For Si3N4 (P31c), the biaxial strain in the (0001) plane giving a mean nearest-neighbour distance of 1.7134 Å within 0.0010 Å is located with PBEsol calculations in the unnamed code. Computations were restricted to -3.6, -2.4, -1.2 and 0 %.

The first run, at 0 %, gives 1.7315 Å. Because stretching a crystal usually moves its atoms apart, a value that is too high calls for −2.4 %. This gives 1.7140 Å. This is within tolerance of the target, and the search ends.